CdS (zinc blende): setting the electron affinity by thickness of a film with (110) faces

At which thickness of a film with (110) faces does the electron affinity of CdS (zinc blende) reach 4.166 eV, within 0.020 eV? Calculations with PBE+D3(BJ) in GPAW 26.7.0 answer this. Geometries come from an earlier relaxation with PBE. Sampling is restricted to 6.3, 8.4, 10.5 and 12.6 Å, with nothing in between.

Starting at 10.5 Å yields 4.441 eV. Since the value is too high and a single run cannot tell the direction, 12.6 Å is tried next, giving 4.543 eV. On the other side, at 8.4 Å, the value is 4.376 eV, after the last step went the wrong way. Not yet far enough. At 6.3 Å, further along, the value is 4.179 eV. The target of 4.166 eV is met within the tolerance, and the search is complete after four runs.